For CaSn (Cmcm), we are looking for the strain along [001] under uniaxial stress that gives a mean nearest-neighbour distance of 3.0662 Å within 0.0010 Å. Each run is a WC calculation in SIESTA. Runs are only possible at -2, -1, 0, +1 and +2 %.

We started at 0 % and got 3.0753 Å. Our current value is too high, and stretching a crystal usually moves its atoms apart. That tells us which side to search, so the next setting was -2 %, giving 3.0659 Å. This is close enough to the target of 3.0662 Å, and we stop after two runs. If we interpolate between the runs, a value of exactly 3.0662 Å corresponds to about -1.94 %.